### Locating a specified mean nearest-neighbour distance among crystals of three elements

Candidates: 17 crystals of three elements. The mean nearest-neighbour distance of each is calculated in turn with SevenNet-l3i5 in SevenNet until one reaches 2.55 Å within 0.04 Å. For guidance, the already known mean atomic mass of the candidates is tabulated below.

```
candidate  structure  mean atomic mass (u)
TiGeO4          P312                  30.7
TlClO4         F-43m                  50.6
ZnGeN2          P3m1                  41.5
Li12AgHg3      Pm-3m                  49.6
V4GaS8         F-43m                  40.8
ZnNiO2          R-3m                  39.0
BaBiO3         Fm-3m                  78.9
Nb6PbSe16       Amm2                  88.2
Hg3SeS2         P3m1                 124.1
Ru8Si7Ge          R3                  67.4
LiLu2Pt      Heusler                 138.0
HfGa2Co2      I4/mmm                  87.2
TaSbO5          I4mm                  54.7
Cr2CdSe4      spinel                  76.0
ZrSiO4          P2_1                  30.6
Nb4VN5          I4/m                  49.3
ScIn3N4         P3m1                  55.7
```

Within crystals of three elements, earlier results link a higher mean atomic mass to a larger mean nearest-neighbour distance in most cases. The selection relies on this. Candidate 1: V4GaS8. Result: 2.31 Å. Since the value falls short of the target, ScIn3N4 is chosen next for its higher mean atomic mass of 55.7 u. Result: 2.15 Å. The rule of thumb fails for ScIn3N4, whose result moved away from the target. The mean atomic mass is not the sole influence. Further candidates follow. To raise the value, a crystal with a higher mean atomic mass is taken: Nb6PbSe16, at 88.2 u. Its result is 2.54 Å. This crystal is the one sought. The search is complete.